The question here is which of 10 crystals of space group Pm-3m that contain carbon has a maximum zone-centre phonon frequency without LO shift of 429 cm⁻¹, within 10 cm⁻¹, with the maximum zone-centre phonon frequency without LO shift calculated for one candidate at a time at the PET-OMat-S level in UPET 0.3.1.

Each candidate's mean atomic mass, known from the outset, is collected in the table that follows.

```
candidate  mean atomic mass (u)
Ta3MoC4                    85.9
Y3InC                      78.7
Gd3SbC                    121.1
HfTa3C4                    96.2
HgRu3C                    103.2
YC6                        23.0
Fe4C                       47.1
AlFe3C                     41.3
ScRu3C                     72.0
Ta3NbC4                    85.5
```

For crystals of space group Pm-3m that contain carbon, earlier results show that the mean atomic mass and the maximum zone-centre phonon frequency without LO shift mostly move in opposite directions, with a higher mean atomic mass usually coinciding with a lower maximum zone-centre phonon frequency without LO shift, and the search made use of this.

The first calculation, for AlFe3C, returns 681 cm⁻¹. The value lies above the target, which points to a candidate whose mean atomic mass is higher. For ScRu3C, with 72.0 u, the result is 507 cm⁻¹. A straight line through the last two points indicates a mean atomic mass of about 85.8 u, and Ta3MoC4, whose mean atomic mass of 85.9 u is the nearest among the rest, returns 595 cm⁻¹. Contrary to the guiding rule, the result for Ta3MoC4 lies further from the target, so factors other than the mean atomic mass also play a part. As the result exceeds the target, the search turns to a crystal with a higher mean atomic mass, namely HgRu3C (103.2 u), and obtains 424 cm⁻¹. The crystal thus satisfies the requirement, and the search concluded after four runs.